Finding the share of Sc replaced by Al at which Sc2O3 (R-3c) has the required shear modulus

This section looks for the share of Sc replaced by Al at which the shear modulus of Sc2O3 (R-3c) is 89.90 GPa, within 3.00 GPa. All runs use MACE-MPA-0 in MACE. Calculations can be carried out only at the following settings: 0, 25, 50, 75 and 100 %.

The first run, at 50 %, gives 102.81 GPa.

Too high so far. With only one run the direction is unknown, so 0 % is tried next and gives 83.25 GPa.

Next, a linear estimate through the last two runs gives about 17 %, so the run is made at 25 %, the nearest available. It gives 89.80 GPa.

This meets the target of 89.90 GPa within the tolerance, and no further runs are needed after three runs.